Here, 10 crystals that contain lithium are candidates for a formation energy of -0.69 eV/atom, with a tolerance of 0.09 eV/atom. Their formation energies are calculated singly with PBEsol, run in VASP 6.6.1, until one fits. Earlier calculations provide the mean nearest-neighbour distance of each candidate, as listed below.

| candidate | structure | mean nearest-neighbour distance (Å) |
|---|---|---|
| NaLiCrO4 | Cmcm | 1.795 |
| SrLiIn3P4 | P-43m | 2.562 |
| LiTi2N3 | Cmcm | 1.933 |
| KLiVF6 | F-43m | 1.976 |
| Li2NbAsO6 | R3 | 1.905 |
| Li3InH8N4 | I-4 | 1.332 |
| LiAg5Ge2 | Pm | 2.801 |
| Li4YVO6 | C2 | 1.967 |
| Li2VFeS4 | C2/m | 2.347 |
| Li2SO | P6_3mc | 2.018 |

Earlier results for crystals that contain lithium show that those with a larger mean nearest-neighbour distance mostly also have a higher formation energy, and this guides the choice among the candidates. For Li4YVO6, the first crystal examined, the result is -2.53 eV/atom. The result falls short of the target, and the search turns to a larger mean nearest-neighbour distance. The choice is LiAg5Ge2, at 2.801 Å, which yields -0.05 eV/atom. Linear estimation gives a mean nearest-neighbour distance of about 2.586 Å for the target. Among the candidates left, SrLiIn3P4 lies nearest at 2.562 Å, and its result is -0.39 eV/atom. A linear estimate from the last two results gives a mean nearest-neighbour distance of about 2.351 Å. Li2VFeS4 is nearest among those left. Its mean nearest-neighbour distance is 2.347 Å, and it gives -0.96 eV/atom. No crystal emerged from this search. According to the results and the rule that steered it, the crystal in question ought to have a mean nearest-neighbour distance of between 2.347 Å and 2.562 Å, but none of the candidates still untried lies there. The nearest value, -0.96 eV/atom, belonged to Li2VFeS4.